The target is a volume per atom of 25.38 Å³ for Zn3Bi2 (Pn-3m), within 0.20 Å³, and the variable to adjust is the pressure. Each run was a calculation with MACE-MPA-0 in MACE. Only a fixed set of settings was available for the calculations, namely 0, 1.5, 3 and 6 GPa, so the answer has to be one of these.

The search began with a run at 3 GPa, giving 26.53 Å³.

It is known that pressure lowers the volume per atom. As the result up to this point was too high, this pointed towards 6 GPa, which gave 25.29 Å³.

This is within the tolerance, so the search ended here.

Interpolation between the runs places exactly 25.38 Å³ at about 5.78 GPa.